Picking a crystal from crystals that contain sulfur by its volume per atom

This search aims to find which of 10 crystals that contain sulfur reaches a volume per atom of 21.24 Å³, to within 0.30 Å³. The calculations use r2SCAN+D3(BJ) in the unnamed plane-wave code, one crystal after another.

The mean atomic mass of all candidates is already available and is shown below.

| candidate | mean atomic mass (u) |
|---|---|
| Hf2SeS3 (P-3m1) | 88.69 |
| Sn4TeS7 (Fmm2) | 68.91 |
| Sb4Te3Se2S (Cm) | 105.98 |
| PS2 (C2/m) | 31.70 |
| Hf4PtSe8S2 (P3m1) | 107.00 |
| HfTiS4 (C2/m) | 59.10 |
| H2C7S6 (P-1) | 18.56 |
| Ga4Se3S (Pm) | 68.48 |
| Hf3SnS8 (P-3m1) | 75.89 |
| AsS2 (C2/m) | 46.35 |

The choice is guided by a trend seen in earlier results for crystals that contain sulfur: those with a higher mean atomic mass mostly have a larger volume per atom as well.

The first candidate is Sn4TeS7, and its volume per atom comes out at 27.39 Å³.

That is too high, so the next candidate should have a lower mean atomic mass: PS2, with 31.70 u. It gives 20.38 Å³.

A linear estimate places the target at a mean atomic mass of around 36.26 u, so the next candidate is AsS2, whose mean atomic mass is 46.35 u. It gives 21.44 Å³.

This is within the tolerance of the target value, so this crystal is the answer.